Effective hole mass across crystals of two elements: a search for a target value

Among 12 crystals of two elements, we look for an effective hole mass of 0.90 mₑ within 0.05 mₑ, computing each candidate with PBE in GPAW 26.7.0.

We take the band gap of each candidate from earlier calculations and collect it in the table below.

| candidate | band gap (eV) |
|---|---|
| Si3N4 (P31c) | 4.66 |
| TiO2 (fluorite) | 1.13 |
| CaF2 (fluorite) | 7.12 |
| Si3As4 (P-43m) | 0.41 |
| AgI (zinc blende) | 1.34 |
| BN (zinc blende) | 4.46 |
| ZnS (zinc blende) | 2.02 |
| SrO (rock salt) | 3.37 |
| NaI (CsCl type) | 2.29 |
| ZnS (P3m1) | 2.01 |
| Si9Ge5 (C2) | 0.58 |
| GeTe (rock salt) | 0.35 |

The choice follows a trend seen in earlier results for crystals of two elements. Those with a larger band gap mostly also have a larger effective hole mass.

We start with Si3As4. The calculation gives 0.33 mₑ. Since the result is too low, we go to a larger band gap: NaI, at 2.29 eV, gives 0.79 mₑ. The last two results define a line that meets the target at a band gap of roughly 2.74 eV. We choose SrO, with 3.37 eV, and get 0.87 mₑ. The value meets the target of 0.90 mₑ within the tolerance, so this crystal is the one we want.